# A target maximum zone-centre phonon frequency without LO shift: choosing among crystals that contain scandium

To find which of 9 crystals that contain scandium has a maximum zone-centre phonon frequency without LO shift of 705.8 cm⁻¹, within 20.0 cm⁻¹, we run optB86b-vdW calculations in VASP 6.6.1 on one candidate at a time.

Each candidate's volume per atom is known from earlier calculations and is shown below.

| candidate | volume per atom (Å³) |
|---|---|
| MgScSe2I (I-4m2) | 29.38 |
| Sc2InN3 (P-3m1) | 11.82 |
| YScN2 (P4/mmm) | 13.03 |
| ScInN2 (R-3m) | 12.06 |
| ScAg (CsCl type) | 19.68 |
| Sc2AlN3 (P-3m1) | 10.36 |
| Sc2AlN3 (I4/mmm) | 10.51 |
| ScB2 (P6/mmm) | 9.98 |
| ScN (rock salt) | 11.33 |

Earlier results for crystals that contain scandium show that those with a larger volume per atom mostly have a lower maximum zone-centre phonon frequency without LO shift. We use this to guide the choice.

1. We start with ScB2. Its maximum zone-centre phonon frequency without LO shift comes out as 747.1 cm⁻¹.
2. Too high. We pick a crystal with a larger volume per atom, ScN (11.33 Å³), and get 303.9 cm⁻¹.
3. The last two results give a linear estimate of about 10.11 Å³ for the volume per atom. Of the remaining crystals, Sc2AlN3 (P-3m1), at 10.36 Å³, is nearest, and it gives 698.2 cm⁻¹.

That is close enough to the target of 705.8 cm⁻¹, so this crystal is the answer.